Which of the barium-doped crystals has the wanted substitution energy

Here's a search through 10 barium-doped crystals for a substitution energy of 4.733 eV (tolerance 0.300 eV). Each substitution energy is a SevenNet-l3i5 calculation in SevenNet, done one candidate at a time. Earlier calculations give the following distance to the site's neighbours for the candidates:

```
candidate  crystal structure                                                             defect  mean distance to neighbours (Å)
CsRbCl2               P4/mmm  Ba-doped, +2% biaxial strain in the (001) plane, cell of 32 atoms                            3.332
LaYAl2O6                 R32                                         Ba-doped, cell of 40 atoms                            2.566
Sr2TiTaO6             P4/mmm                                         Ba-doped, cell of 40 atoms                            2.884
NaLiAl2O4               C2/m                                         Ba-doped, cell of 32 atoms                            2.605
SrZrB4C4                P4/m                                         Ba-doped, cell of 40 atoms                            2.962
KLaTi2O6              P4/mmm                                         Ba-doped, cell of 40 atoms                            2.801
Hf3N4                  I-43d                                         Ba-doped, cell of 28 atoms                            2.710
SrGa2Te4                Cccm                                         Ba-doped, cell of 28 atoms                            3.610
Ta                       bcc                                         Ba-doped, cell of 32 atoms                            3.003
TiN                rock salt                                         Ba-doped, cell of 54 atoms                            2.395
```

Looking at earlier results for barium-doped crystals, those with a larger distance to the site's neighbours tend to have a lower substitution energy. I used that to pick candidates.

The first candidate is Ba-doped NaLiAl2O4, and its substitution energy comes out at 3.628 eV. Too low. Moving to a smaller distance to the site's neighbours, the next candidate is Ba-doped LaYAl2O6 (2.566 Å), which gives 4.415 eV. Since the result is below the target, I picked a crystal with a smaller distance to the site's neighbours, Ba-doped TiN with 2.395 Å, and got 8.470 eV. After three runs, I have to report that the search came up empty. The results and the search rule both point to a distance to the site's neighbours somewhere between 2.395 Å and 2.566 Å, and there's no untried candidate in that interval. Ba-doped LaYAl2O6's value of 4.415 eV was the nearest we got.